# Matching a target band gap within crystals with the fluorite structure that contain chlorine

The question is which of 8 crystals with the fluorite structure that contain chlorine reaches a band gap of 6.1 eV, within 0.2 eV. Each candidate is calculated in turn, with r2SCAN in VASP. Known values of volume per atom from earlier calculations are given in the table for each candidate.

| candidate | volume per atom (Å³) |
|---|---|
| BaCl2 | 33.41 |
| ZrCl2 | 21.12 |
| CaCl2 | 25.12 |
| VCl2 | 20.12 |
| TiCl2 | 20.53 |
| SrCl2 | 28.50 |
| HfCl2 | 19.92 |
| PbCl2 | 28.60 |

Among crystals with the fluorite structure that contain chlorine, a larger volume per atom mostly goes with a larger band gap, according to earlier results. We use this to choose the next candidate.

First candidate: ZrCl2. Its band gap comes out at 0.0 eV. This is too low. The next choice is BaCl2, whose volume per atom is larger, at 33.41 Å³. It gives 6.0 eV. The result is within the tolerance. This crystal is the answer. The search took two runs.